Which biaxial strain in the (0001) plane gives ZnBe5Cd3Hg3S12 (P31m) a density of 5.166 g/cm³, within 0.020 g/cm³? Runs with MACE-MPA-0 in MACE settle this. Only -4.5, -3, -1.5 and 0 % may be used as settings for the runs.

We start at 0 % and obtain 4.841 g/cm³. The current result is too low. Given that stretching a crystal usually lowers its density, -3 % is the sensible next choice, and it yields 5.050 g/cm³.

A straight line through the two latest results meets the target near -4.7 %, so the next run is at -4.5 %: 5.161 g/cm³. This is within the tolerance of the target, so the search ends here.